Finding the biaxial strain in the (0001) plane that gives GeSb2Te2Se2 (R3m) the wanted mean nearest-neighbour distance

I want to find the biaxial strain in the (0001) plane at which GeSb2Te2Se2 (R3m) has a mean nearest-neighbour distance of 2.8783 Å, to within 0.0020 Å. The runs use rev-vdW-DF2 in VASP. For reference, the settings that can be run are -1.6, -0.8, 0, +0.8 and +1.6 %. Values in between cannot be computed directly.

First run: at -1.6 %, the value is 2.8631 Å. The value so far is too low. Since stretching a crystal usually moves its atoms apart, the next run moves to -0.8 %, which gives 2.8706 Å. From the last two runs, a linear estimate gives +0.02 %. The closest setting available is 0 %, and it gives 2.8786 Å. The result is within the tolerance, so no further runs are needed. The search took three runs in total.